The question is which of 15 crystals of three elements has a formation energy of -0.606 eV/atom, within 0.080 eV/atom. The formation energy is calculated for one candidate at a time with vdW-DF-cx in SIESTA 5.4.2.

Earlier calculations provide the volume per atom for all candidates. The table gives them.

```
candidate          volume per atom (Å³)
Ge2PbTe3 (Immm)                  29.380
InWO4 (Cmmm)                     12.306
CoAgBi4 (P2_1/c)                 25.631
HfMo3N4 (C2/m)                   10.375
LiNi2Sn (Heusler)                13.422
BiVO4 (Cmmm)                     13.048
ReW3S8 (P-6m2)                   17.504
Mg2PBr (R3m)                     27.919
SnPbO3 (P4/mbm)                  13.906
Ge2Pb3C (I-4m2)                  28.027
ZnPbTe2 (R-3m)                   28.650
LiZrPb2 (P4/nmm)                 22.628
Li2SnPb (P4/mmm)                 21.425
WSnS4 (P-6m2)                    19.635
Co4SiGe3 (R3)                    11.830
```

Among crystals of three elements, a larger volume per atom mostly goes with a higher formation energy. This rule comes from earlier results. It is used to pick the next candidate.

The search starts with ReW3S8. The result is -0.879 eV/atom. A result that is too low calls for a larger volume per atom. The candidate WSnS4 has 19.635 Å³. It yields -0.641 eV/atom. This is the crystal sought. The search stops after two runs.